### Screening crystals that contain sulfur for a specified effective hole mass

This section searches 12 crystals that contain sulfur for an effective hole mass of 1.7 mₑ, with a tolerance of 0.1 mₑ. We compute the effective hole mass of one candidate after another with LDA (VWN) in FLEUR. We take the crystal structures from relaxations carried out beforehand with PBE+D3(BJ). The table below lists the minimum direct gap for every candidate, taken from earlier calculations.

```
candidate,minimum direct gap (eV)
WS2 (P6_3/mmc),1.8
CdSnS2 (R3m),0.7
SiSeS (P3m1),1.3
In2SeS (P-3m1),0.3
GaInS2 (R3m),0.7
Sn3Se4S2 (R3),0.7
WMoS4 (P-6m2),1.6
MoSeS (P6_3mc),1.6
ZrSnSe2S2 (P3m1),1.0
PtSn2S6 (P-3m1),1.4
Hf3Se2S4 (P3m1),1.2
Cd3Bi2S2Cl8 (C2/m),2.6
```

For crystals that contain sulfur, previous results indicate that minimum direct gap and effective hole mass mostly rise together, so that a larger minimum direct gap points to a larger effective hole mass. This serves as a guide in the search. We begin with In2SeS, which gives 0.1 mₑ. This result is too low, so we turn to a crystal with a larger minimum direct gap: WS2, whose minimum direct gap is 1.8 eV. It gives 0.6 mₑ. Too low a value calls for a larger minimum direct gap. With 2.6 eV, Cd3Bi2S2Cl8 fits, and its calculation yields 1.7 mₑ. The crystal therefore satisfies the condition, and the search stops here.